Setting the lattice parameter b of GaInSe2 (single layer) by adjusting the share of Ga replaced by Al

At what share of Ga replaced by Al does GaInSe2 (single layer) reach a lattice parameter b of 20.2425 Å, to within 0.0020 Å? Calculations with PET-MAD-S 1.6 in UPET 0.3.1 answer this. The runs are restricted to 0, 33.3, 66.7 and 100 %. No other settings can be used.

The search begins with a run at 0 %, giving 20.2703 Å. The first setting tried sits at the edge of the range, and the result was too high. Only settings on one side are left to try. 66.7 % comes next and yields 20.2423 Å. The result lies within the tolerance, which ends the search after two runs. If we interpolate between the runs, exactly 20.2425 Å corresponds to about 66.2 %.